In this part I wanted to find out at which pressure the mean nearest-neighbour distance of Au (fcc) reaches 2.845 Å, within 0.002 Å. To answer this I ran calculations with PBEsol in Quantum ESPRESSO. Only 0, 2, 4 and 8 GPa could be used as settings in my runs.

I began with a run at 0 GPa, which gave 2.882 Å. The value so far was too high. Since pressure usually brings the atoms closer together, I moved to 2 GPa, which gave 2.872 Å. A straight line through the last two runs reaches the target at about 7.4 GPa. The nearest setting I could use was 8 GPa, and it gave 2.844 Å. Since this lies within the tolerance, I took it as the final result and stopped.